**Search over pressure for a prescribed density of La2ScTiO6 (P4/mmm)**

Using SevenNet with SevenNet-0, we determined which pressure brings the density of La2ScTiO6 (P4/mmm) to 6.180 g/cm³, allowing a deviation of 0.010 g/cm³. Runs are available at 0, 1.5, 3, 4.5 and 6 GPa and at no other settings.

Starting at 0 GPa, we obtain 6.010 g/cm³. The value obtained so far is too low. Since pressure raises the density, the next run was made at 3 GPa, which gives 6.123 g/cm³. A linear estimate based on the last two points places the target near 4.5 GPa. We therefore ran at 4.5 GPa, the closest setting available, and obtained 6.177 g/cm³. This meets the target within the tolerance, and the search is therefore complete.

A full record of the runs, in the order in which they were made, is given below.

| pressure (GPa) | density (g/cm³) |
|---|---|
| 0 | 6.010 |
| 3 | 6.123 |
| 4.5 | 6.177 |